Finding a crystal with a wanted Young's modulus among crystals of two elements

Using tblite 0.8.0 with GFN1-xTB, the Young's modulus is calculated for one candidate at a time, to find which of 13 crystals of two elements has a value of 88.80 GPa, within 10.00 GPa.

The table below lists the volume per atom of each candidate, taken from earlier calculations.

```
candidate  structure  volume per atom (Å³)
Si5Ge7            P3                 23.31
Si7Sn          P-4m2                 23.04
MoSe3           Cmcm                 23.37
Ge2Sn           P3m1                 26.90
ZrSe2           Pa-3                 23.38
BeTe        wurtzite                 21.42
Si5Sn3           R3m                 25.77
BeSe       NiAs type                 15.14
Si3Sn5           R3m                 29.02
Ge3C5          P-43m                 10.36
BP          wurtzite                 11.98
BeTe       NiAs type                 17.78
RuO2            Pa-3                  9.72
```

Earlier results for crystals of two elements show that those with a larger volume per atom mostly have a lower value of the Young's modulus. This was used to guide the choice of candidates.

The first candidate is Si5Sn3, and its Young's modulus comes out as 68.99 GPa. This is too low, so the next candidate has a smaller volume per atom: MoSe3, with 23.37 Å³. It gives 47.61 GPa. The result for MoSe3 moved away from the target, against the rule of thumb, so the volume per atom is not all that counts. The search goes on from here. Since the result is below the target, a crystal with a smaller volume per atom is chosen next. This is BeTe (wurtzite), whose volume per atom is 21.42 Å³, and it gives 144.85 GPa. The last two results give a straight line. The target lies at a volume per atom of about 22.54 Å³. Of the candidates left, Si7Sn is closest (23.04 Å³). It gives 100.02 GPa. The value is too high. The next choice is therefore Si5Ge7, which has a larger volume per atom of 23.31 Å³, and its result is 95.30 GPa. This result is close enough to the target of 88.80 GPa, so the search ends with this crystal after five runs.